# Screening the lattice parameter a of crystals of space group Pm-3m that contain oxygen

The search covers 10 crystals of space group Pm-3m that contain oxygen, looking for a lattice parameter a of 4.6332 Å with a tolerance of 0.0300 Å. Each candidate is calculated separately with WC in Quantum ESPRESSO.

The table gives the known mean atomic mass of every candidate.

| candidate | mean atomic mass (u) |
|---|---|
| Ca3SnO | 51 |
| NbO | 54 |
| Sc3AlO | 36 |
| Sc3InO | 53 |
| La3YO | 104 |
| La3GaO | 100 |
| La3ScO | 96 |
| SbO | 69 |
| Ca3PbO | 69 |
| Ca3SiO | 33 |

The choice is guided by earlier results for crystals of space group Pm-3m that contain oxygen: in these, a higher mean atomic mass mostly comes with a larger lattice parameter a.

First, La3YO is calculated, giving a lattice parameter a of 5.0949 Å.

The next candidate, SbO, has a lower mean atomic mass of 69 u, chosen because the last result was too high. Its result is 4.6342 Å.

With this result the crystal sought is found, and no further candidates are examined.